At which biaxial strain in the (001) plane does the product of resistivity and mean free path of RuO2 (rutile) come to 11.454 ×10⁻¹⁶ Ω m², within 0.080 ×10⁻¹⁶ Ω m²? Calculations with PBEsol in VASP 6.6.1 answer this. You may choose from -3, -1.5, 0, +1.5 and +3 %, and no other settings are possible.

Starting at 0 %, the result is 11.702 ×10⁻¹⁶ Ω m². At this point the result is too high, but one run cannot show the direction. A second run at +3 % yields 10.679 ×10⁻¹⁶ Ω m².

Since the results at 0 % and +3 % lie on either side of the target, +1.5 % is tried next and gives 11.472 ×10⁻¹⁶ Ω m². The target of 11.454 ×10⁻¹⁶ Ω m² is now met within the tolerance, and the search is complete. Exactly 11.454 ×10⁻¹⁶ Ω m² corresponds, by interpolation between the runs, to about +1.53 %.

In the table that follows, the runs described above are given in the same order as they were run.

```
strain (%),resistivity × mean free path (×10⁻¹⁶ Ω m²)
0,11.702
3,10.679
1.5,11.472
```